For TaB2 (P6/mmm), the share of Ta replaced by V is varied until the Grüneisen parameter comes within 0.020 of 1.810. All runs use PBEsol in VASP 6.6.1. No setting other than 0, 33.3, 66.7 and 100 % is open for a run.

The first calculation is done at 66.7 %. It gives 1.614. This is too low. One run does not show which way to go, so a second run is made at 33.3 %. It gives 1.810. The result meets the target within the tolerance. No further runs are needed.